The search covers 9 elemental crystals, with a target density of states near the Fermi level of 0.52 states/eV per atom and a tolerance of 0.01 states/eV per atom. The density of states near the Fermi level of one candidate at a time is calculated with RPBE+D3 in GPAW.

For each candidate, the mean nearest-neighbour distance from previous calculations is given in the table below.

| candidate | mean nearest-neighbour distance (Å) |
|---|---|
| Au (bcc) | 2.8884 |
| Lu (hcp) | 3.4011 |
| Mg (hcp) | 3.1972 |
| Bi (Pm-3m) | 3.2544 |
| Li (hcp) | 3.0343 |
| Sn (P6/mmm) | 3.0461 |
| Au (fcc) | 2.9636 |
| Na (hcp) | 3.7626 |
| Sb (P6/mmm) | 3.0713 |

In earlier results for elemental crystals, the density of states near the Fermi level is mostly higher when the mean nearest-neighbour distance is larger. This relation is used to select the next candidate.

The search starts with Au (bcc), which gives 0.30 states/eV per atom.

The result is too low. The next candidate, Li, has a larger mean nearest-neighbour distance (3.0343 Å) and gives 0.49 states/eV per atom.

A straight line through the last two results puts the target at a mean nearest-neighbour distance of about 3.0573 Å. Of the remaining candidates, Sn comes nearest (3.0461 Å) and gives 0.52 states/eV per atom.

The result agrees with the target of 0.52 states/eV per atom within the tolerance. The search ends with this crystal.